### Screening crystals that contain ruthenium for their density of states near the Fermi level

Among 11 crystals that contain ruthenium, which one has a density of states near the Fermi level of 0.350 states/eV per atom to within 0.030 states/eV per atom? We calculate the density of states near the Fermi level with PBE in Quantum ESPRESSO, taking one candidate at a time. The atomic positions and cell shapes had already been relaxed with PBEsol before the present calculations. The mean atomic mass of each candidate is already known and is listed in the table below.

| candidate | structure | mean atomic mass (u) |
|---|---|---|
| YRu3Si2 | P6/mmm | 75 |
| CoNiRuSi6 | Imm2 | 43 |
| RhRu5 | P-6m2 | 101 |
| MnNiRuGe | F-43m | 72 |
| MnRu2Si | Heusler | 71 |
| Nb2CuRu | P4/mmm | 88 |
| Ru3Mo | P6_3/mmc | 100 |
| Ru3Sb | Pmmn | 106 |
| CoNiRu2 | P-6m2 | 80 |
| HfNbRuN3 | P3m1 | 69 |
| Fe6Ru | C2/m | 62 |

The search is guided by a trend seen in earlier results for crystals that contain ruthenium, namely that those with a higher mean atomic mass mostly also have a higher density of states near the Fermi level.

We begin with Ru3Mo, whose density of states near the Fermi level comes out at 0.981 states/eV per atom. To bring the value down, the next candidate is CoNiRuSi6, with a lower mean atomic mass, namely 43 u. Its result is 0.347 states/eV per atom. With this value inside the tolerance, the search is complete after two runs, and this crystal is the one sought.